Which share of C replaced by B gives K2CO3 (C2/c) a maximum gap near the Fermi level of 4.221 eV? The tolerance is 0.003 eV. Runs with r2SCAN in VASP 6.6.1 settle this. Each run must use one of the settings 0, 8.33, 12.5 and 25 %.

Run one is at 12.5 %. It gives 4.215 eV. The result is too low. A second point is needed to find the direction. At 25 % the value is 4.121 eV. The last step went the wrong way. The next run is on the other side, at 8.33 %. It gives 4.223 eV. This lies within the tolerance, and the search ends.

Every run is listed in the table that follows. The rows keep the order in which the runs were made.

\begin{tabular}{lr}
\hline
share replaced (\%) & max. gap near the Fermi level (eV) \\
\hline
12.5 & 4.215 \\
25 & 4.121 \\
8.33 & 4.223 \\
\hline
\end{tabular}